Among 15 crystals that contain aluminium, we look for one whose elastic constant C33 equals 237.4 GPa within 10.0 GPa. GPAW calculates the elastic constant C33 at the PBEsol level for one candidate at a time.

The table below lists the volume per atom of each candidate from earlier calculations.

```
candidate           volume per atom (Å³)
Al2CS (P3m1)                       15.39
AlNiRh (P3m1)                      12.72
AlCdPS (R3m)                       22.17
Al2PtMo (P4/mmm)                   14.50
Al2GaNi2 (P3m1)                    13.52
NaAlTe2 (I4/mcm)                   27.85
ScAlP2 (P-4m2)                     22.93
Al2BAs3 (P3m1)                     19.84
AlGa2Bi3 (I-4m2)                   31.76
Y2ScAlO6 (R-3)                     11.25
Al3Cu (P-3m1)                      14.83
Al2GaSbAs2 (I-4m2)                 24.95
Al2HgTe4 (I-4)                     31.57
AlAgSe2 (I-42d)                    24.10
Al2AsP (P-4m2)                     21.70
```

The choice draws on earlier results for crystals that contain aluminium: where the volume per atom is larger, the elastic constant C33 is mostly lower.

1. The first candidate is Al2BAs3, with an elastic constant C33 of 193.2 GPa.
2. That is too low, so the next candidate has a smaller volume per atom: Al3Cu, at 14.83 Å³. It gives 150.9 GPa.
3. Contrary to the guiding rule, Al3Cu lands further from the target. The volume per atom does not decide the outcome alone, and we go on. To raise the value, we pick a crystal with a smaller volume per atom, Y2ScAlO6 at 11.25 Å³. It gives 243.1 GPa.

This crystal satisfies the target of 237.4 GPa within the tolerance, and the search closes after three runs.